Which biaxial strain in the (10-10) plane gives Hf5Ge3 (P6_3/mcm) a volume per atom of 18.86 Å³, within 0.02 Å³? We address this with r2SCAN calculations in VASP. Calculations are available only at -1.5, -1, -0.5 and 0 %.

We start at -0.5 %. This gives 18.73 Å³.

The current result is too low. It is known that stretching a crystal usually gives it more volume. This points to 0 %, which yields 18.86 Å³.

This agrees with the target within the tolerance, and the search ends.